This search targets a Fermi velocity of 6.649 ×10⁵ m/s (within 0.010 ×10⁵ m/s) for TiRu (CsCl type) by varying the strain along [001] under uniaxial stress. All runs use PBEsol in Quantum ESPRESSO 7.5. The settings available to me were 0, +1, +2 and +3 %, and I have no results in between.

A first calculation at +1 % results in 6.592 ×10⁵ m/s.

Since the result is too low and one run does not indicate the direction, I add a run at 0 %, which gives 6.651 ×10⁵ m/s. The result agrees with 6.649 ×10⁵ m/s within the tolerance, which concluded the search. In total I made two runs.